**Search among crystals that contain niobium by Debye temperature**

This section searches 13 crystals that contain niobium for one with a Debye temperature of 371 K, within 20 K, calculating one candidate at a time with PBEsol in Quantum ESPRESSO 7.5. The following table lists the known mean atomic mass of every candidate.

```
candidate           mean atomic mass (u)
Cs3NbO8 (I-42m)                       52
NbC (NiAs type)                       52
NbAs2 (C2/m)                          81
Nb2MoB6 (R-3m)                        39
TiNb2Ru3 (P4/mmm)                     89
NbZn3 (Cu3Au type)                    72
HfNbC2 (P4/mmm)                       74
TiNb2C3 (Immm)                        45
Ti3NbN4 (Pm-3m)                       37
NbSe (Pm-3m)                          86
NbW2 (I4/mmm)                        154
HfNbN2 (P4/mmm)                       75
Ti2NbCN2 (I4mm)                       38
```

Guiding the choice is a trend seen in earlier results for crystals that contain niobium: a higher mean atomic mass mostly goes with a lower Debye temperature.

First comes NbC, whose Debye temperature comes out as 646 K.

With the value above the target, TiNb2Ru3 is tried next for its higher mean atomic mass of 89 u. The result is 379 K.

The target of 371 K is met within the tolerance by this crystal, and no further candidates are needed.